Which of 9 crystals with the Heusler structure that contain rhodium has a bulk modulus of 102.9 GPa, within 5.0 GPa? We calculate the bulk modulus for one candidate at a time, with PBEsol in VASP.

Earlier work gives us the formation energy for all candidates. The table collects them.

```
candidate,formation energy (eV/atom)
LiZn2Rh,-0.3831
LiAl2Rh,-0.7049
LiSc2Rh,-0.5244
Al2RhRu,-0.9092
MnRh2Si,-0.5791
LiGa2Rh,-0.5682
Mg2AgRh,-0.3424
LiIn2Rh,-0.4420
Al2CuRh,-0.6306
```

Among crystals with the Heusler structure that contain rhodium, a higher formation energy mostly goes with a lower bulk modulus, as earlier results show. This guides our next pick.

1. First we calculate LiZn2Rh. We get 119.0 GPa.
2. The result lies above the target. The next candidate needs a higher formation energy. We take Mg2AgRh (−0.3424 eV/atom) and get 99.7 GPa.

That matches the target of 102.9 GPa, and we stop here after two runs.